Find which of 14 point defects in crystals that contain antimony has a change in volume per atom within 0.10 % of 1.59 %. Each candidate is calculated in turn, using PBEsol in the unnamed code. From earlier calculations, the distances to the site's neighbours of the candidates are as follows.

\begin{tabular}{lrrr}
\hline
candidate & crystal structure & defect & mean distance to neighbours (Å) \\
\hline
ZnHgSn2Sb4 & I-4 & In-doped, cell of 32 atoms & 2.81 \\
Ge2BiSb3Te8 & P1 & Ga-doped, cell of 28 atoms & 2.90 \\
Cu3SbTe4 & I-42m & Zn-doped, cell of 32 atoms & 2.63 \\
Al4Sb3As & R3m & Ge-doped, +3\% biaxial strain in the (0001) plane, cell of 32 atoms & 2.50 \\
InSb & zinc blende & 6.25\% Gd & 2.98 \\
ZnSnSb2 & I-42d & Ge-doped, cell of 32 atoms & 2.55 \\
Sr3Si2Sb4 & C2/c & Se-doped, cell of 36 atoms & 2.41 \\
In6SbP5 & Cm & Si-doped, cell of 36 atoms & 2.54 \\
Sr2Ti2Sb2OF2 & I4/mmm & Sn-doped, cell of 36 atoms & 2.88 \\
ScPd6Sb & P4/mmm & Ge-doped, cell of 32 atoms & 2.77 \\
Cu3SbSe4 & I-42m & Ti-doped, cell of 32 atoms & 2.43 \\
Ga6Sb2As3P & Cm & 8.33\% S & 2.69 \\
AgSbS & Pnma & P-doped, cell of 24 atoms & 2.42 \\
ZnSiSb2 & R3m & Al-doped, cell of 52 atoms & 2.70 \\
\hline
\end{tabular}

In earlier results for point defects in crystals that contain antimony, the distance to the site's neighbours and change in volume per atom mostly rise together, a larger distance to the site's neighbours going with a larger change in volume per atom. This shapes the choice.

We begin with Se-doped Sr3Si2Sb4, which gives -1.44 %. Too low. We therefore take InSb with 6.25% Gd, whose distance to the site's neighbours is larger (2.98 Å), and obtain 1.60 %. We have found the crystal matching 1.59 %, after two runs.